Dependence of the density of AlB3N4 (Imm2) on pressure

A target density of 2.56 g/cm³, with a tolerance of 0.01 g/cm³, is set for AlB3N4 (Imm2). The required pressure is located by calculations with PBE+D4 in the unnamed plane-wave code. No settings other than 0, 2, 4 and 6 GPa can be used for runs.

The search is started at 0 GPa, where 2.35 g/cm³ is obtained. The value obtained so far is too low. Since pressure raises the density, 2 GPa was run next, and 2.48 g/cm³ was obtained.

By linear estimate, the target should be reached at about 3.2 GPa. The next run is therefore made at 4 GPa, which gives 2.56 g/cm³. This lies within the tolerance of the target, and the search is stopped here.